For ZnSnO3 (C2/m), we look for the pressure that brings the lattice parameter c to 6.1262 Å, within 0.0030 Å. The runs are done with rigid-ion Morse in LAMMPS. Runs can only be done at 0, 1.5, 3 and 6 GPa. Nothing in between is available.

The search begins at 1.5 GPa, with a result of 6.1089 Å.

The value so far is too low. Since pressure usually shortens the lattice parameters, the next run moves to 0 GPa, which gives 6.1278 Å.

This lies within the tolerance, and the search ends.

Linear interpolation between the runs places an exact 6.1262 Å near 0.13 GPa.